Using GPAW 26.7.0 with r2SCAN, a series of runs for ZrSnSe3S (single layer) was made to locate the strain along the line at right angles to a shortest lattice vector under uniaxial stress that gives a band gap of 0.359 eV to within 0.010 eV. At -1, 0, +1 and +2 %, and at no other setting, runs could be performed.

At 0 %, the initial value is 0.166 eV. To see which way to move from a value that is too low, the setting is changed to +2 %, where the result is 0.356 eV. The result meets the target of 0.359 eV within the tolerance, which ends the search.